Which pressure gives HfTi2TaSi4 (Pmm2) a mean nearest-neighbour distance of 2.585 Å, within 0.002 Å? Calculations with PBE in GPAW will tell us. Our options for the calculation are 0, 3, 6 and 9 GPa. Any answer has to be one of these.

The first run, at 0 GPa, gives 2.606 Å. So far the result is too high. We know that pressure usually brings the atoms closer together. That points us to 3 GPa, which comes out at 2.597 Å. A linear estimate from the last two runs points to about 7.0 GPa. Taking the nearest available setting, 6 GPa, we get 2.585 Å. Close enough to 2.585 Å, and the search ends after three runs.

Here are all the runs from above, listed in the order they were done.

| pressure (GPa) | mean nearest-neighbour distance (Å) |
|---|---|
| 0 | 2.606 |
| 3 | 2.597 |
| 6 | 2.585 |